The task is to find the thickness of a film with (110) faces at which the density of states near the Fermi level of MnNiSb (half-Heusler) reaches 0.643 states/eV per atom, within 0.010 states/eV per atom, using PBEsol calculations in GPAW. The available settings were limited to 4.1, 6.2, 8.2 and 10.3 Å.

The search begins at 10.3 Å, with a result of 0.344 states/eV per atom. A value below the target came from the very first run, which used an extreme setting. Only the settings on the opposite side are left, and 8.2 Å is tried next, giving 0.379 states/eV per atom.

Moving in the right direction but falling short, the search continues at 6.2 Å, which gives 0.400 states/eV per atom. Further along in the same direction, the run at 4.1 Å gives 0.642 states/eV per atom. Here the target of 0.643 states/eV per atom is met within the tolerance, after four runs in total.